The task is to find the share of Sb replaced by Bi at which V3Sb2 (R-3m) has a volume per atom of 17.8 Å³. A deviation of 0.1 Å³ is allowed. Each run uses LDA in SIESTA. The runs are limited to 0, 25, 50, 75 and 100 %.

We begin with 50 %. This gives 17.4 Å³.

The value falls short of the target. A second run is needed to see the trend. At 0 % we get 17.0 Å³.

The last step went the wrong way. So the next run is at 75 %, on the other side. It gives 17.8 Å³.

This result matches 17.8 Å³ within the tolerance. So the search is complete.